From 10 crystals that contain molybdenum, a crystal with a formation energy of -0.522 eV/atom, within 0.050 eV/atom, is to be found. Candidates are calculated singly with PBE in CP2K. The following table gives the mean atomic mass of each candidate, known in advance.

```
candidate  structure  mean atomic mass (u)
WMoN2           I4mm                    77
NbMo2           Fmmm                    95
Na2ZrMoO6         R3                    33
TaMoCN          P3m1                    76
Mo2C           P-31m                    68
Ti4MoCN4        Imm2                    36
NbVMoSi6          P2                    45
WMoSi2Ge2       Cmmm                    80
Ni2Mo           Immm                    71
ZrMoSnC         Pmm2                    79
```

The choice is guided by a trend seen in earlier results for crystals that contain molybdenum: the mean atomic mass and the formation energy mostly rise together.

Ti4MoCN4 is calculated first, giving -1.320 eV/atom.

This is too low, so a crystal with a higher mean atomic mass is taken next: NbVMoSi6, with 45 u. It gives -0.491 eV/atom.

This matches -0.522 eV/atom within the tolerance, so the search is concluded with this crystal.